The question here is what biaxial strain in the (110) plane brings the minimum direct gap of Rb2SnBr6 (Fm-3m) to 2.90 eV, within 0.01 eV. Runs with PBE0@PBE in GPAW 26.7.0 are used to find it. The geometries were not relaxed with the method used for the values here, but with PBEsol. Calculations exist at -1.5, 0, +1.5 and +3 %. Settings in between were not run.

The search starts at +1.5 %, where the result is 3.00 eV. The value is above the target, and a single run does not show the direction to take. A second run at −1.5 % gives 2.90 eV. The result is within the tolerance, so the search stops here.